**Screening crystals that contain ruthenium by their density**

Among 9 crystals that contain ruthenium, one is sought whose density is 7.198 g/cm³ within 0.300 g/cm³. Calculations with PBEsol in VASP are run on one candidate after another. Already known for all candidates is the mean atomic mass, listed below.

| candidate | structure | mean atomic mass (u) |
|---|---|---|
| CoNiRu | C2/m | 72.9 |
| AlCuIrRu | P4mm | 96.0 |
| Al2NiRu | P2_1 | 53.4 |
| ZnRuP2 | R3m | 57.1 |
| Ir2RuW | Pmm2 | 167.3 |
| NbV2RuO8 | Cm | 35.3 |
| V3Ru | Cmcm | 63.5 |
| Ta2NbRuO8 | Cmmm | 57.0 |
| TiCoRuMo | Pmmm | 76.0 |

For crystals that contain ruthenium, the mean atomic mass and the density have mostly risen together in earlier results. So we pick candidates with that in mind.

Candidate one is TiCoRuMo, which gives 9.356 g/cm³.

That is above the target. A crystal with a lower mean atomic mass should help, so ZnRuP2 (57.1 u) is next, giving 5.153 g/cm³.

By a linear estimate, the target needs a mean atomic mass of about 66.3 u. Among the remaining crystals, V3Ru is closest at 63.5 u. Its result is 8.161 g/cm³.

The window for the mean atomic mass is 57.1 u to 63.5 u, based on the results so far and the rule guiding the search. Checked against the untried candidates, it comes up empty. The nearest value we found was 8.161 g/cm³, for V3Ru. The search ends without a match.